**Finding the biaxial strain in the (001) plane that gives Zn3P2 (Ia-3) a chosen density**

For Zn3P2 (Ia-3), which biaxial strain in the (001) plane gives a density of 4.533 g/cm³, within 0.009 g/cm³? We answer this with calculations in VASP, using PBE. A run may be requested at 0, +1, +2 and +3 %, but not at any other setting.

A first calculation at +2 % yields 4.464 g/cm³. The current value is too low. It is known that stretching a crystal usually lowers its density, so the appropriate next step is +1 %, for which the value is 4.508 g/cm³. A straight line through the last two runs reaches the target at about +0.4 %. The nearest available setting is 0 %, which gives 4.554 g/cm³. The target of 4.533 g/cm³ lies between the results for 0 % and +1 %, which are neighbouring settings, yet neither result falls within the tolerance. The closer of the two is 0 %, with 4.554 g/cm³. A straight line between the two results reaches the target at about +0.5 %.